# Density of states near the Fermi level screening across crystals of space group Pm that contain silicon

The task is to find which of 11 crystals of space group Pm that contain silicon has a density of states near the Fermi level of 0.42 states/eV per atom, within 0.01 states/eV per atom. Single-candidate runs with LDA (VWN) in FLEUR MaX-R8.1 are used. The calculations used structures previously relaxed with PBEsol. For all candidates the mean atomic mass is available in advance, as listed below.

| candidate | mean atomic mass (u) |
|---|---|
| TiNi2PtSi4 | 59 |
| NiRu3Si4 | 59 |
| Pd3IrSi3Ge | 84 |
| Ti3PtSi4 | 56 |
| Co3NiSi3Ge | 49 |
| Pt3IrSi2Ge2 | 122 |
| NiPt3Si2Ge2 | 106 |
| Ni2PdIrSi4 | 66 |
| Ni3IrSi2Ge2 | 71 |
| Pt3IrSi3Ge | 117 |
| Ni3PtSi2Ge2 | 72 |

Trend for crystals of space group Pm that contain silicon from earlier results: higher mean atomic mass, mostly lower density of states near the Fermi level. The search follows this trend.

Starting with NiPt3Si2Ge2 gives 0.27 states/eV per atom. The result is too low. Ni3PtSi2Ge2, with a lower mean atomic mass of 72 u, follows and gives 0.30 states/eV per atom. The value is below the target. The next candidate, Co3NiSi3Ge, has a lower mean atomic mass (49 u) and gives 0.41 states/eV per atom. This is within the tolerance of the target, so this crystal is the one sought.